Selection from crystals of space group I-4 by Debye temperature

To identify which of 14 crystals of space group I-4 reaches a Debye temperature of 410 K within 10 K, the Debye temperature is calculated candidate by candidate with PET-OMAD-S as implemented in UPET.

The following table lists the candidates together with their mean nearest-neighbour distance, taken from earlier calculations.

| candidate | mean nearest-neighbour distance (Å) |
|---|---|
| CaMo2PbO8 | 1.90 |
| AlPSe4 | 2.26 |
| AlPS4 | 2.09 |
| NaSrLiGeS4 | 2.42 |
| AlPO4 | 1.57 |
| TiSnS4 | 2.29 |
| ZnBeGeSnP4 | 2.25 |
| Si9Ge | 2.36 |
| GeSnSe4 | 2.40 |
| ZnGaInTe4 | 2.67 |
| ZnGa2Se4 | 2.43 |
| AgAuHgSiTe4 | 2.63 |
| In2HgSe4 | 2.61 |
| BeCdSi2As4 | 2.34 |

Earlier results indicate that, within crystals of space group I-4, the Debye temperature mostly falls as the mean nearest-neighbour distance rises: those with a larger mean nearest-neighbour distance have a lower Debye temperature. The search was directed on this basis.

1. The first crystal examined is CaMo2PbO8, and its Debye temperature is 321 K.
2. To raise the result, a crystal with a smaller mean nearest-neighbour distance is selected: AlPO4 (1.57 Å). Its calculation yields 418 K.

This crystal is therefore the one that was sought, and the search was concluded after two runs.